The question is which biaxial strain in the (001) plane brings the volume per atom of CsPbF3 (cubic perovskite) to 22.878 Å³, within 0.050 Å³. Calculations with PET-OMAD-S in UPET answer it. Runs are possible only at -1.5, -0.75, 0, +0.75 and +1.5 %.

At 0 %, the first result is 22.327 Å³.

So far the result is too low. Since stretching a crystal usually gives it more volume, the next setting is +0.75 %. It gave 22.591 Å³.

A straight line through the last two results points to roughly +1.57 %. The next run uses +1.5 %, the nearest setting. It yields 22.861 Å³.

This matches the target within the tolerance. The search ends here.